# Search over strain along [100] under uniaxial stress for a target transverse strain of Pb4Te2SeS (C2/m)

Calculations with LDA in VASP 6.6.1 were used to find the strain along [100] under uniaxial stress giving Pb4Te2SeS (C2/m) a transverse strain of -0.497 %, within 0.050 %. The set of settings was fixed in advance at -1.5, -0.75, +0.75 and +1.5 %, so runs could be made at these values only.

At +0.75 %, the first run gave -0.256 %. The result up to this point was too high, and a crystal that is stretched in one direction usually shrinks across it. The search therefore went on with +1.5 %, which gave -0.511 %.

This met the target of -0.497 %: at +1.5 %, the value was -0.511 %, after two runs. Interpolated between the runs, exactly -0.497 % would have been reached at about +1.459 %.